How I found the pressure for a chosen minimum optical phonon frequency in GaInP2 (R3m)

Here the goal is a minimum optical phonon frequency of 53.78 cm⁻¹ for GaInP2 (R3m), to within 0.60 cm⁻¹, by adjusting the pressure. I did the calculations with PET-OMat-S+D3(BJ) in UPET 0.3.1. I can only run the calculations at 0, 1.5, 3 and 4.5 GPa, so the answer has to come from one of those settings.

First I tried 1.5 GPa. That gives 50.55 cm⁻¹.
The value is below the target, and with a single point I can't tell the direction, so I tried 3 GPa next, which gives 45.95 cm⁻¹.
A linear estimate from the last two runs gives roughly 0.4 GPa, so the next run was at 0 GPa, the closest I can do, with 53.37 cm⁻¹.
That meets the target within the tolerance, after three runs.